### Zn2TeSe (P3m1): the strain along [0001] under uniaxial stress that gives a chosen density

The question here is the strain along [0001] under uniaxial stress at which the density of Zn2TeSe (P3m1) comes to 5.537 g/cm³, within 0.005 g/cm³. It is answered by calculations with PET-OMat-S+D3(BJ) in UPET. Calculations can be done at -3.6, -2.4, -1.2 and 0 % and at no other setting.

Starting at −3.6 %, the result is 5.607 g/cm³. It is known that stretching a crystal usually lowers its density. With the current value too high, the search continues at −1.2 %, which yields 5.539 g/cm³. The result lies close enough to 5.537 g/cm³, so the search stops after two runs.